I looked among 14 crystals that contain sodium for a mean nearest-neighbour distance of 3.04 Å, within 0.05 Å. The mean nearest-neighbour distance was calculated for one candidate after another, with PBE in Quantum ESPRESSO 7.5. I already had the mean atomic mass for each candidate, as given below.

```
candidate            mean atomic mass (u)
NaCNO (R3m)                          16.3
KNaPbN2 (P-4m2)                      59.5
Na5CoSO2 (P4/mmm)                    26.4
NaLaZrHfO6 (I-4)                     52.8
Cs2NaScF6 (P4/mmm)                   44.8
NaSr2CBr (P4mm)                      58.0
NaYO2 (R-3m)                         36.0
Na2YAuBr6 (Fm-3m)                    81.1
NaAgCl2 (P-3m1)                      50.4
NaPt2 (cubic Laves)                 137.7
Na4H3I (Pm-3m)                       27.7
NaSe2N (Imm2)                        48.7
Na2InAgH4O4 (I-42m)                  28.1
K2Na2Pb2P3N (Fmm2)                   64.6
```

For crystals that contain sodium, earlier results indicate that a higher mean atomic mass mostly goes with a larger mean nearest-neighbour distance, and I chose the candidates with this in mind.

For the first candidate, Na4H3I, the mean nearest-neighbour distance is 2.85 Å. Too low, so I looked for a higher mean atomic mass and took NaYO2 (36.0 u). The result is 2.36 Å. The result for NaYO2 moved away from the target, against the rule of thumb, so the mean atomic mass is not all that counts. I continue the search. Since the result is too low, the next candidate has a higher mean atomic mass. I chose Na2YAuBr6 (81.1 u), which gives 3.02 Å. This crystal is the one I was looking for.